The task is to find, among 9 crystals that contain tungsten, one with a formation energy of -0.936 eV/atom, to within 0.020 eV/atom. Each candidate needs its own PET-OMat-S+D3(BJ) calculation in UPET 0.3.1.

The following table shows, for each candidate, the mean nearest-neighbour distance that earlier calculations report.

```
candidate   structure  mean nearest-neighbour distance (Å)
W2Mo2Te3S5         Cm                                2.478
W2TeSe3          Pmm2                                2.567
W2Se3S           Pmm2                                2.491
WSe2              R3m                                2.535
WMoSe3S            Cm                                2.487
W3MoTe4Se4         Pm                                2.595
WMoTe4          P-6m2                                2.719
WMo3Se2S6       P-6m2                                2.433
WS2               R3m                                2.407
```

The choice follows a trend from earlier results for crystals that contain tungsten. Where the mean nearest-neighbour distance is larger, the formation energy is mostly higher as well.

W3MoTe4Se4 comes first, with a formation energy of -0.341 eV/atom.

The result lies above the target. You move to a smaller mean nearest-neighbour distance and pick WS2 (2.407 Å), which yields -0.949 eV/atom.

That matches the target of -0.936 eV/atom, and the search ends after two runs.